Goal: find the strain along [010] under uniaxial stress at which the volume per atom of TiIr3O8 (C2/m) is 10.993 Å³, give or take 0.004 Å³. The calculations are done with SevenNet-l3i5 in SevenNet 0.13.0. Runs can only be done at the following settings: 0, +1.2, +2.4 and +3.6 %.

The first result, at 0 %, is 10.970 Å³.

So far the result is too low. The physics helps here: stretching a crystal usually gives it more volume. Following that, we go to +1.2 %, which gives 10.995 Å³. This is close enough to the target of 10.993 Å³, which ends the search after two runs.